This search asks which of 12 crystals that contain lead reaches a minimum direct gap of 3.60 eV, within 0.10 eV. The minimum direct gap is computed for a single candidate at each step, with r2SCAN in VASP.

Below, each candidate is listed with its mean atomic mass, which we already know.

```
candidate            mean atomic mass (u)
SnPbO3 (R-3)                        74.78
SnPbSeS (Amm2)                     109.24
TaPb2BiO6 (C2/m)                    90.03
SnPb4Se3S2 (R-3m)                  124.85
Pb3TeSe2 (Immm)                    151.19
Ba2Sn3PbO9 (P4/mmm)                 65.47
Cs2PbSe3 (C2/m)                    118.32
ZrTiPb2O6 (Pmm2)                    64.95
Ba3PbS4 (Pm-3m)                     93.43
Pb2TeSe (R3m)                      155.24
SrZr2PbO6 (Cmmm)                    57.33
PbF2 (fluorite)                     81.73
```

Earlier results for crystals that contain lead show that those with a higher mean atomic mass mostly have a smaller minimum direct gap. We use this to guide the choice.

For TaPb2BiO6, the first candidate, we obtain 2.54 eV. Too low. We move to ZrTiPb2O6, whose mean atomic mass is lower at 64.95 u, and get 2.73 eV. Since the result is below the target, we pick a crystal with a lower mean atomic mass, namely SrZr2PbO6 (57.33 u). It gives 3.56 eV. That lies close enough to 3.60 eV, so this is the crystal the search was meant to find.